The strain along [1-100] under uniaxial stress at which the minimum direct gap of MoSe2 (P6_3/mmc) reaches 2.04 eV within 0.01 eV is sought. It is determined by HSE06@PBE calculations with GPAW 26.7.0. Structures relaxed beforehand with PBE+D3(BJ) were used. Calculations can be carried out only at 0, +1, +2 and +3 %.

A first run is made at +2 %, giving 1.95 eV. Since the result is too low and one run does not show the direction, 0 % is tried next. The result is 2.05 eV. Since the target is reached within the tolerance, the search is complete.